# Screening crystals that contain nitrogen for a given refractive index

This section identifies which of 8 crystals that contain nitrogen reaches a refractive index of 2.32 to within 0.01. Each candidate is calculated in turn with AM05 in VASP. The crystal structures had been relaxed with PBE before these calculations. For each candidate, the band gap from earlier calculations is given below.

| candidate | structure | band gap (eV) |
|---|---|---|
| Ge2SiN4 | I-42d | 2.4 |
| AlBN2 | P3m1 | 4.1 |
| ScAlN2 | P3m1 | 3.2 |
| ScGa2N3 | P6_3mc | 2.1 |
| AlGa2N3 | P6_3mc | 2.4 |
| GaAlN2 | P3m1 | 2.7 |
| Si3N4 | I-43d | 3.9 |
| Ge3N4 | I-43d | 1.6 |

For crystals that contain nitrogen, earlier results indicate that the refractive index is mostly lower where the band gap is larger. This trend guides the search.

We start with Ge3N4, which gives 2.41.

To lower the result, we select Ge2SiN4, with a larger band gap of 2.4 eV. Its value is 2.32.

This crystal is therefore the one sought, found after two runs.